We want the biaxial strain in the (0001) plane at which ScGaInN3 (P3m1) has an elastic constant C11 of 317 GPa, with a tolerance of 3 GPa. Each run is a PBEsol calculation in Quantum ESPRESSO. Only the following settings can be used in a run: 0, +0.75, +1.5 and +2.25 %.

Run 1 is at 0 % and gives 378 GPa.

The result of the first run, made at the edge of the range of settings, was above the target. This leaves settings on one side only. Of these, +1.5 % is run next, with the result 337 GPa.

A linear estimate from the last two runs puts the target near +2.23 %. We use the closest available setting, +2.25 %. It gives 317 GPa.

The run at +2.25 % gives 317 GPa and meets the target. In total, three runs were made.